The aim is to find the biaxial strain in the (001) plane at which Ba4Zr3HfO12 (Im-3m) has a volume per atom of 14.516 Å³, to within 0.040 Å³. Each run uses LDA in VASP. Only the settings -2, -1, 0, +1 and +2 % can be computed.

A first calculation at 0 % yields 14.313 Å³. The value so far is too low. Since stretching a crystal usually gives it more volume, the next setting is +1 %. It gives 14.530 Å³.

With the target at 14.516 Å³, the result falls within the tolerance. The search therefore stops. By interpolation between the runs, the value of exactly 14.516 Å³ falls at about +0.94 %.